The question addressed here is at which biaxial strain in the (0001) plane the in-plane stress of Bi2S3 (R-3m) reaches 0.7 GPa, within 0.1 GPa, and it is answered by optB88-vdW calculations in CP2K. Calculations are available only at -1.5, -0.75, +0.75 and +1.5 %, so the answer can be given only in terms of these settings.

At −0.75 %, the initial run produces −0.7 GPa. The value obtained so far is too low, and since more stretching needs more tensile stress, the next run was placed at +1.5 %, which gave 1.3 GPa. The last two runs, joined by a straight line, suggest that the target lies at about +0.82 %. The next run therefore uses +0.75 %, the nearest setting available, and gives 0.7 GPa. With this value inside the tolerance, the search is complete, having taken three runs in total.